Tuning the mean nearest-neighbour distance of Ta2NbN3 (Imm2) through the strain along [010] under uniaxial stress

Using PBEsol in VASP, we seek the strain along [010] under uniaxial stress for which the mean nearest-neighbour distance of Ta2NbN3 (Imm2) comes to 2.2030 Å, allowing a tolerance of 0.0008 Å. Runs were possible at -2.25, -1.5, -0.75 and 0 % and at no other settings, which limits the question to these points.

A first calculation at -0.75 % gives 2.2078 Å.

The value so far was too high. Because stretching a crystal usually moves its atoms apart, the next run used -1.5 %, which gave 2.2027 Å. That is close enough to the target of 2.2030 Å, and the search is complete after two runs.